Finding the biaxial strain in the (001) plane at which CaLi2GeO4 (I-42m) reaches a target elastic constant C13

The question is at which biaxial strain in the (001) plane the elastic constant C13 of CaLi2GeO4 (I-42m) reaches 60 GPa, within 1 GPa. This can be answered with calculations using PBEsol in Quantum ESPRESSO 7.5. Only the following settings can be run: 0, +1.5, +3 and +4.5 %.

At 0 % the result is 65 GPa. At an end of the range, the first value was too high. There is nothing further out to try, so the search steps inward to +3 %, where the value is 56 GPa.

From a straight line through the two most recent results, the target should be at about +1.7 %. The run at +1.5 %, as close as possible to that, gives 60 GPa. That counts as a match for the target, and the search is finished after three runs.